The question here is which pressure brings the maximum zone-centre phonon frequency without LO shift of InF3 (R-3c) to 623.4 cm⁻¹, within 3.0 cm⁻¹. I ran PET-MAD-S 1.6 in UPET to find it. The available runs cover 0, 5, 10 and 15 GPa and nothing in between.

The first run, at 0 GPa, gives 589.0 cm⁻¹. My first run used a setting at one end of the available range, and the value came out too low. That left only the settings on one side. I ran 10 GPa next, and it gave 613.3 cm⁻¹. From a straight line through the last two runs I expect the target near 14.2 GPa, so I go to 15 GPa, the closest available. The result is 630.5 cm⁻¹. No available setting hits the target of 623.4 cm⁻¹ within the tolerance. It lies between the results of 10 GPa and 15 GPa, which are next to each other. Of these two, 15 GPa comes closest, giving 630.5 cm⁻¹. By a straight line between them, the target would be reached at about 12.9 GPa.

I list the runs below in the same order as I carried them out.

```
pressure (GPa)	max. phonon at Γ, no LO shift (cm⁻¹)
0	589.0
10	613.3
15	630.5
```